### On the pressure needed for a given maximum zone-centre phonon frequency without LO shift in Al2Ga (I4/mmm)

To find the pressure that brings the maximum zone-centre phonon frequency without LO shift of Al2Ga (I4/mmm) to 301.6 cm⁻¹ within 3.0 cm⁻¹, runs with PBE in SIESTA 5.4.2 are made at several settings. Runs could be performed at 0, 2.5, 5 and 7.5 GPa and at no other settings.

At 5 GPa, the first run yields 306.8 cm⁻¹. The value exceeds the target, and with only one run the direction is unknown. A second run at 0 GPa gives 271.6 cm⁻¹. The target lies between the results at 0 GPa and 5 GPa, so the next run is at 2.5 GPa, between the two. It gives 292.3 cm⁻¹. The search therefore ends without a match. Its closest result is 306.8 cm⁻¹, obtained with 5 GPa. The target of 301.6 cm⁻¹ lies between the results for 2.5 GPa and 5 GPa, and a straight line through them would reach it at roughly 4.1 GPa.